**Which of the films that contain lithium has the wanted electron affinity**

The question is which of the 10 films that contain lithium reaches an electron affinity of 2.43 eV within 0.06 eV. Each candidate gets its own calculation with PBE in VASP. All calculations start from structures relaxed with PBEsol. The table below gives the band gap of each candidate, taken from earlier calculations.

| candidate | crystal structure | film | band gap (eV) |
|---|---|---|---|
| LiAgSe(100) | P2_1 | 12.3 Å | 1.350 |
| LiGaS2(11-20) | P3m1 | 15.2 Å | 1.438 |
| Li3Al2GaO6(010) | C2/m | 12.8 Å | 3.458 |
| LiAlO2(001) | P4_12_12 | 9.4 Å | 3.874 |
| LiAlF4(110) | – | 9 Å, F at the surface | 6.689 |
| NaLiS2(010) | C2/m | 9.2 Å | 1.364 |
| Li3AuS2(010) | Ibam | 16.9 Å | 2.071 |
| LiAg2Br3(100) | Cmmm | 8.4 Å | 1.002 |
| Li3Al3Cl2F10(110) | – | 9 Å, Cl at the surface | 5.375 |
| Na3LiS4(11-20) | P-6m2 | 10.8 Å | 1.173 |

Earlier results on films that contain lithium give a trend. Where the band gap is larger, the electron affinity is mostly smaller. The choice of candidate follows it.

The search starts with LiAgSe(100), whose electron affinity is 3.58 eV. That is too high. The next candidate has a larger band gap. It is LiAlO2(001), at 3.874 eV, and it gives 2.44 eV. This is the crystal sought. The search took two runs.